What strain along [1-100] under uniaxial stress gives SnSe2 (CdI2 type) the minimum direct gap we want?

The aim is to find the strain along [1-100] under uniaxial stress that gives SnSe2 (CdI2 type) a minimum direct gap of 1.01 eV, within 0.01 eV. This is worked out with a series of calculations using optB88-vdW in Quantum ESPRESSO. The structures themselves were not relaxed in these calculations. That step had been done earlier with r2SCAN+D3(BJ). Results can be obtained for 0, +0.75, +1.5 and +2.25 % and nothing in between.

At +1.5 %, the first calculation comes out at 0.87 eV. It is too low so far, but one run alone cannot tell us which way to move. A second run at 0 % gives 1.01 eV. With this result inside the tolerance, the search is complete after two runs.